# Search for a chosen elastic constant C11 among crystals of space group P4/nmm

The search looks among 16 crystals of space group P4/nmm for one with an elastic constant C11 of 162 GPa, within 10 GPa. Each candidate is calculated in turn with PET-MAD-S 1.6 in UPET.

The following table shows the mean nearest-neighbour distance for each candidate, taken from earlier calculations.

| candidate | mean nearest-neighbour distance (Å) |
|---|---|
| TaAlN | 2.35 |
| ThNCl | 2.64 |
| ZrAuPb2 | 3.05 |
| RbAgS | 2.93 |
| NaMgSb | 2.98 |
| WO3 | 1.82 |
| LaRuC | 2.42 |
| NbPd | 2.71 |
| BaCuTe2 | 2.83 |
| CaCdBiF | 2.70 |
| SrAgSeCl | 2.86 |
| SrSiN2 | 1.98 |
| TaNbN | 2.23 |
| RbZnBi | 3.14 |
| CaCdPF | 2.53 |
| ZrSiO | 2.24 |

For crystals of space group P4/nmm, earlier results link a larger mean nearest-neighbour distance with a lower elastic constant C11 in most cases. The choice of the next candidate followed this rule.

TaAlN is calculated first. Its elastic constant C11 comes out as 411 GPa. This lies above the target. A larger mean nearest-neighbour distance is needed. RbZnBi has 3.14 Å and gives 40 GPa. From the last two results, a linear estimate gives a mean nearest-neighbour distance of about 2.88 Å. The next candidate is SrAgSeCl, with 2.86 Å. It gives 77 GPa. The result is too low. The next crystal, ThNCl, has a smaller mean nearest-neighbour distance of 2.64 Å. It yields 165 GPa. This is the crystal that was looked for. No further crystals were checked.